Matching a required minimum direct gap within crystals that contain niobium

The task is to find which of 9 crystals that contain niobium has a minimum direct gap of 2.02 eV, within 0.04 eV. We calculate the minimum direct gap one candidate at a time with revPBE in FLEUR MaX-R8.1. A prior PBE relaxation fixes the structures used here. The table below lists the known mean atomic mass of each candidate.

```
candidate           mean atomic mass (u)
LaNbO4 (P-4m2)                     49.30
TaNbAg2O6 (P4/m)                   58.56
LuNbO4 (P-4m2)                     55.31
ScNbO4 (P-4m2)                     33.64
NaNbO2 (P6_3/mmc)                  36.97
NaNbS2 (P6_3/mmc)                  45.00
Li2TaNbO6 (P4/m)                   38.37
NaNbSe2 (P6_3/mmc)                 68.46
NbGaC2 (P6_3mc)                    46.66
```

Among crystals that contain niobium, those with a higher mean atomic mass mostly have a smaller minimum direct gap, according to earlier results. We use this to choose the next candidate.

Starting with NaNbSe2, we obtain 1.19 eV. That is too low, so the next candidate has a lower mean atomic mass: LaNbO4, at 49.30 u. It gives 2.11 eV. The straight line through the two latest results hits the target near a mean atomic mass of 51.17 u. LuNbO4, at 55.31 u, is the nearest remaining choice and returns 2.02 eV. This crystal meets the target of 2.02 eV, so the search ends after three runs.